The question is which biaxial strain in the (010) plane brings the density of W5Mo2 (C2/m) to 17.1 g/cm³, within 0.1 g/cm³. Calculations with EAM in LAMMPS answer it. Runs are possible only at -2.4, -1.6, -0.8 and 0 %.

At -0.8 %, the first result is 16.8 g/cm³.

So far the result is too low. Since stretching a crystal usually lowers its density, the next setting is -1.6 %. It gave 16.9 g/cm³.

The last step helped but fell short. At -2.4 %, further along, the result is 17.1 g/cm³.

The result lies within the tolerance. No further runs are needed.